## Screening crystals of space group P-4m2 for a specified maximum atomic spin moment

The target is a maximum atomic spin moment of 2.5 μB, within 0.1 μB, among 13 crystals of space group P-4m2. Calculations with PBEsol in the unnamed code were done for one candidate at a time.

Values of the density of states near the Fermi level from earlier calculations are available for all the candidates and are listed in the table.

```
candidate    DOS within 0.2 eV of the Fermi level (states/eV per atom)
V2AgSb3                                                          0.568
Mn2Co3Ni3                                                        1.391
FeNi3PtRu3                                                       1.102
Co3Ni3Cu2                                                        1.302
Li2Co3Ni3C2                                                      0.734
In2Co3Ni3C2                                                      0.796
ZnCuO2                                                           0.643
TiTaO4                                                           0.736
V3Fe3Co2                                                         0.837
MnCo4Ni3                                                         1.187
Co3Ni3Ru2                                                        1.568
FeCo3Ni3Pt                                                       1.015
V3C2F                                                            0.875
```

Among crystals of space group P-4m2, previous results show that the maximum atomic spin moment is mostly larger where the density of states near the Fermi level is higher, so the choice was guided by the density of states near the Fermi level. The search started with TiTaO4, giving a maximum atomic spin moment of 0.5 μB. As this is too low, a crystal with a higher density of states near the Fermi level was needed, and Mn2Co3Ni3, at 1.391 states/eV per atom, gives 2.5 μB. As this falls within the tolerance, this crystal is the one sought, and no further crystals were examined.